In this search, the setting that changes is the pressure, and the goal is a mean nearest-neighbour distance of 2.4855 Å for Cu (fcc), within 0.0030 Å. All runs use PBEsol in the unnamed code. Only the following settings can be computed: 0, 4, 8, 12 and 16 GPa.

Starting at 4 GPa, the calculation returns 2.5005 Å. The value so far is too high. Since pressure usually brings the atoms closer together, the next setting to try is 8 GPa, on the side this points to. It gives 2.4837 Å. This result is within the tolerance, which brings the search to an end. Between the calculated points, the exact value of 2.4855 Å would fall at roughly 7.57 GPa.